I need the thickness of a film with (11-20) faces at which MgZnSe2 (R3m) has a band gap of 2.59 eV, with a tolerance of 0.04 eV. To find it I ran r2SCAN calculations in the unnamed plane-wave code at several settings. For this check, calculations are possible at 4.1, 8.3, 12.4 and 16.6 Å only, and I cannot add intermediate settings.

At 12.4 Å the result is 2.68 eV. The result lies above the target. To see which way the value moves, I made a second run at 4.1 Å. It comes out at 3.30 eV. That step went the wrong way, so I switched to 16.6 Å on the other side. It gives 2.58 eV. That is within tolerance, so I stopped there.